Finding a match in ionisation energy among films with (11-20) faces

Among 12 films with (11-20) faces, I looked for one with an ionisation energy of 5.042 eV, give or take 0.070 eV. Each candidate was calculated separately with PBE in Quantum ESPRESSO. The table below lists the band gap of each candidate, as known from earlier calculations.

```
candidate           crystal structure   film  band gap (eV)
NaBiTe2(11-20)                   R-3m  4.5 Å           1.54
LiCl(11-20)                  wurtzite  5.9 Å           5.78
MgZnO2(11-20)                   P-6m2  5.3 Å           1.37
AlGa2In2As5(11-20)                R3m  4.2 Å           1.62
MgGaInO4(11-20)                   R3m  8.5 Å           1.68
Al2Ga3Sb5(11-20)                  R3m  8.8 Å           0.71
In5As2P3(11-20)                   R3m  6.4 Å           0.66
AlBN2(11-20)                      R3m  5.7 Å           2.40
MgSnAs2(11-20)                    R3m  8.7 Å           0.57
SrCd2Sb2(11-20)                 P-3m1  7.2 Å           0.37
CdS(11-20)                  NiAs type  3.8 Å           1.91
Ge2SnTe2Se(11-20)                P3m1  4.2 Å           0.84
```

Among films with (11-20) faces, the earlier data show band gap and ionisation energy mostly rising together: a larger band gap usually means a higher ionisation energy. The choice of candidates follows that.

1. Starting with LiCl(11-20), the calculated ionisation energy is 7.435 eV.
2. That's above the target. Next is CdS(11-20), whose band gap is smaller at 1.91 eV, and it gives 6.326 eV.
3. Too high. Moving to a smaller band gap, the next candidate is MgSnAs2(11-20) (0.57 eV), which gives 5.079 eV.

This one meets the target of 5.042 eV, so the search ends here after three runs.